## Crystals of four elements screened by density of states near the Fermi level

Task: among 8 crystals of four elements, find one with a density of states near the Fermi level of 0.226 states/eV per atom, within 0.020 states/eV per atom. The density of states near the Fermi level is calculated one candidate at a time with r2SCAN+SOC in the unnamed code. These calculations used structures already relaxed with PBE+D3(BJ).

Already at hand is the mean atomic mass of every candidate:

| candidate | structure | mean atomic mass (u) |
|---|---|---|
| YAsTe2Se2 | P-6m2 | 96 |
| TiSnSe3S | Pm | 73 |
| YTaTe2Se2 | P-6m2 | 114 |
| YNbTe2Se2 | P-6m2 | 99 |
| YPTe2Se2 | P-6m2 | 89 |
| TiPtTe2Se2 | P3m1 | 109 |
| ReMoSeS3 | P3m1 | 76 |
| TaSnSe2S2 | Pm | 87 |

In earlier results on crystals of four elements, mean atomic masses and densities of states near the Fermi level mostly rise together: a higher mean atomic mass, a higher density of states near the Fermi level. That guides the choice.

To begin, YPTe2Se2 was calculated. It gives 0.385 states/eV per atom.

Above target, so TiSnSe3S is chosen for its lower mean atomic mass of 73 u. It yields 0.218 states/eV per atom.

That matches 0.226 states/eV per atom within the tolerance, so this is the crystal.